# Finding the biaxial strain in the (001) plane that gives In2AsP (Pm) the wanted band gap

I want to find the biaxial strain in the (001) plane at which In2AsP (Pm) has a band gap of 0.43 eV, to within 0.01 eV. The runs use r2SCAN in VASP 6.6.1. The setup allows runs at 0, +0.8, +1.6 and +2.4 %, with no settings in between or beyond these.

The first run, at +2.4 %, gives 0.24 eV.

Only one direction is open now. The first run used the setting at the edge of the range and fell short, so the next run uses +0.8 %. Its result is 0.44 eV.

That is close enough to the target of 0.43 eV, and the search stops after two runs.

Between the runs, an interpolation puts the exact value of 0.43 eV at about +0.880 %.